### The minimum direct gap of AlPO4 (P3_121) and the pressure that delivers it

At what pressure does the minimum direct gap of AlPO4 (P3_121) reach 8.10 eV, to within 0.04 eV? Calculations with r2SCANh in VASP answer the question. The crystal structures had already been relaxed with PBEsol before these calculations were made. Any answer has to come from a short list, since runs are available at 0, 5, 10 and 15 GPa and nowhere in between.

The opening run is made at 5 GPa and returns 7.75 eV. This is below the target, but one run alone cannot say in which direction to move. A second run at 0 GPa gives 7.35 eV. If the last two results are joined by a straight line, the target lies at about 9.4 GPa. The nearest setting available, 10 GPa, gives 7.95 eV. The last step went the right way but not far enough, so the next run is at 15 GPa, further on. It gives 8.12 eV. Close enough to the target of 8.10 eV, that result ends the search. Between the runs, an interpolation puts exactly 8.10 eV at about 14.41 GPa.

The table below lists every calculation described above, in the order in which it was carried out.

```
pressure (GPa)  minimum direct gap (eV)
5                                  7.75
0                                  7.35
10                                 7.95
15                                 8.12
```